**Finding the pressure that gives Sr4ScNbSe8 (C2/m) the wanted lattice parameter b**

Problem: at which pressure does the lattice parameter b of Sr4ScNbSe8 (C2/m) reach 4.994 Å, to within 0.006 Å? We answer this with PET-OMAD-S calculations in UPET. Keep in mind that calculations are available only at 0, 2, 4 and 6 GPa, so the answer has to be one of these settings.

Starting at 4 GPa, we find 4.950 Å. So far the result is too low. Recall that pressure usually shortens the lattice parameters. Following that, we try 0 GPa next and obtain 5.039 Å.

Fitting a straight line to the last two results suggests 2.0 GPa. Rounding to the nearest available setting, we run 2 GPa and get 4.991 Å. That is within the tolerance, which ends the search after three runs.